### Finding the share of S replaced by N that gives ScS (rock salt) a wanted volume per atom

Question: at what share of S replaced by N is the volume per atom of ScS (rock salt) equal to 13.2 Å³, within 0.3 Å³? Method: MACE-MPA-0 calculations with MACE 0.3.16. Only the settings 0, 33.3, 66.7 and 100 % are available for runs.

We start at 33.3 % and get 15.5 Å³. We are too high, and a single run says nothing about the direction. So we also run at 100 %, which gives 11.5 Å³. From the last two runs, a linear estimate puts the target at about 72 %. At 66.7 %, the nearest available setting, the result is 13.3 Å³. That is close enough to the target of 13.2 Å³, and we are done after three runs.